To find which of 10 crystals of space group R3m came to a density of 5.308 g/cm³, within 0.100 g/cm³, candidates were calculated singly in the unnamed plane-wave code with r2SCAN.

Below, the already known mean atomic mass is listed for every candidate.

```
candidate	mean atomic mass (u)
Zn5Te4Se	92
V2MnCoSb2	77
CdHgS2	94
Al2GaTlBAs5	71
LiYTe2	88
MgO	20
ZnBeTe2	82
MgPbTeSe	110
Al4Ga3P7	38
ZnAlPS	39
```

In earlier results for crystals of space group R3m, those with a higher mean atomic mass tended to have a higher density. Candidates were chosen with this in mind.

The calculation for Al4Ga3P7, the starting candidate, gave 3.099 g/cm³. Too low. The search moved to a higher mean atomic mass and chose V2MnCoSb2, at 77 u, which gave 7.909 g/cm³. The result was too high, so a crystal with a lower mean atomic mass was taken next: ZnAlPS, whose mean atomic mass is 39 u. It gave 3.220 g/cm³. The result was too low, so a crystal with a higher mean atomic mass was taken next: Al2GaTlBAs5, whose mean atomic mass is 71 u. It gave 5.281 g/cm³. This was the crystal sought, and the search ended after four runs.